At which strain along [1-100] under uniaxial stress does the transverse strain of AsI3 (R-3) come to -0.12 %, within 0.01 %? We answered this with r2SCAN+D3(BJ) calculations in GPAW 26.7.0. Only -1.6, -0.8, +0.8 and +1.6 % are available as settings for the runs.

The run at -1.6 % gives 0.15 %. The current result is too high. Because a crystal that is stretched in one direction usually shrinks across it, the search moved to -0.8 %, which gave 0.06 %. The linear estimate is +0.80 %. The nearest setting we can use is +0.8 %. It gives -0.09 %. The value moved toward the target but did not reach it. The next run, at +1.6 %, gives -0.12 %. This lies within the tolerance, which ends the search after four runs.

The table summarizes the runs described above in chronological order.

| strain (%) | transverse strain (%) |
|---|---|
| -1.6 | 0.15 |
| -0.8 | 0.06 |
| 0.8 | -0.09 |
| 1.6 | -0.12 |